Target: a work function of 4.697 eV for YIr2Si2 (I4/mmm), within 0.004 eV. I vary the thickness of a film with (100) faces and calculate with LDA, using VASP. I have no settings other than 6, 8, 10 and 12 Å to work with.

At 12 Å the result is 4.615 eV. Since the first run sat at an extreme setting and gave too low a value, only one direction is left to search. The next run used 8 Å. It gave 4.663 eV. Right direction, but not far enough. I go on to 6 Å. It gives 4.699 eV. This is close enough to 4.697 eV. The search ends after three runs.